This search uses MACE-MPA-0 in MACE to find the share of Zn replaced by Mg at which Zn2SnO4 (spinel) reaches a longitudinal speed of sound of 7.09 km/s within 0.06 km/s. The calculations can only be run at the following settings: 0, 25, 50, 75 and 100 %.

At 0 %, the starting point, the calculation yields 5.92 km/s. With the starting setting at one extreme and its result too low, the remaining options all lay in one direction. Following that direction, 50 % was run next and gave 6.47 km/s. Since the last step helped but did not reach the target, we take 75 %, further along, and get 6.78 km/s. Drawing a straight line through the last two results, we expect the target near 100 %. We take the closest setting we can, 100 %, and get 7.10 km/s. The value is within the tolerance, which completes the search after four runs.